The aim here is to find the strain along the line at right angles to a shortest lattice vector under uniaxial stress at which the electron affinity of MgCdCl4 (single layer) reaches 3.10 eV, within 0.01 eV. This is done with calculations using HSE06@PBE in GPAW. A separate method, PBEsol, was used to relax the crystal structures before these calculations were made. Calculations can only be carried out at the following settings: -2, -1, 0, +1 and +2 %.

A first run is made at -1 %, and it gives 3.07 eV. Because the result is too low and the direction is not yet known, a second run is made at +1 %. This gives 3.12 eV.

A straight line through the last two runs reaches the target at about +0.2 %. The nearest setting available is 0 %, which gives 3.09 eV. Since this lies within the tolerance, no further runs are needed.